**Searching among crystals that contain oxygen for a target effective electron mass**

The aim is to find which of 9 crystals that contain oxygen has an effective electron mass of 0.96 mₑ within 0.02 mₑ. Calculations with r2SCAN in the unnamed code treat the candidates one after the other. The geometries stem from an earlier relaxation at the PBE level.

The following table collects the band gap of each candidate as obtained in earlier calculations.

| candidate | structure | band gap (eV) |
|---|---|---|
| SnCO4 | P2_1 | 2.13 |
| Sr2ZrHfO6 | P4/mmm | 3.99 |
| Lu2TaNbO8 | P2 | 4.05 |
| HfSe2O6 | P2_1/c | 4.68 |
| Mg4HgO5 | R-3m | 1.57 |
| Al3Ga2CuO8 | P1 | 0.57 |
| Ba2GaPO6 | Pmm2 | 0.86 |
| RbLuSO | R3m | 2.57 |
| AuAsO2 | R-3m | 0.42 |

In earlier results for crystals that contain oxygen, crystals with a larger band gap mostly show a larger effective electron mass. The search relies on this trend.

Mg4HgO5 comes first, with a calculated effective electron mass of 0.46 mₑ.

The value falls short of the target. We therefore choose RbLuSO, whose band gap is larger at 2.57 eV, and obtain 0.40 mₑ.

RbLuSO departs from the expected trend and moves the value away from the target. Other factors than the band gap play a role, and the search continues. Since the result is too low, the next candidate has a larger band gap. Sr2ZrHfO6 (3.99 eV) gives 0.53 mₑ.

To bring the value up, we move to HfSe2O6, which has a larger band gap (4.68 eV). Its result is 0.97 mₑ.

With this result inside the tolerance, the search identifies this crystal and concludes after four runs.